The task is to find the biaxial strain in the (11-20) plane at which AlN (wurtzite) has a minimum direct gap of 4.23 eV, to within 0.01 eV. The calculations use PBEsol in VASP. Only the following settings are available for runs: -2.25, -1.5, -0.75 and 0 %.

The run at 0 % comes first and gives 4.11 eV. An initial calculation at the limit of the range gave a value below the target. Only settings in one direction are therefore left, and -1.5 % follows with 4.20 eV. If the value changes linearly, the target lies at about -2.00 %. So we take -2.25 %, the nearest setting, and find 4.23 eV. Since this is within the tolerance, the search is finished after three runs.